### Search over biaxial strain in the (0001) plane for a given elastic constant C12 of ScGaN2 (R-3m)

For ScGaN2 (R-3m), we look for the biaxial strain in the (0001) plane at which the elastic constant C12 equals 111.22 GPa within a tolerance of 2.00 GPa. The answer is found by running PBEsol calculations in Quantum ESPRESSO 7.5 at several settings. Calculations in this data set can be run only at -1, 0, +1 and +2 %, and no intermediate settings are available.

A first calculation at 0 % returns 137.32 GPa.
The result is too high, but one run cannot show which way the setting should change, so the next calculation is done at +1 %. It gives 123.85 GPa.
From a straight line through the previous two points, the target should lie at about +1.9 %. The run at +2 %, the closest setting available, returns 111.11 GPa.
That result lies close enough to the target of 111.22 GPa, and no further runs were needed.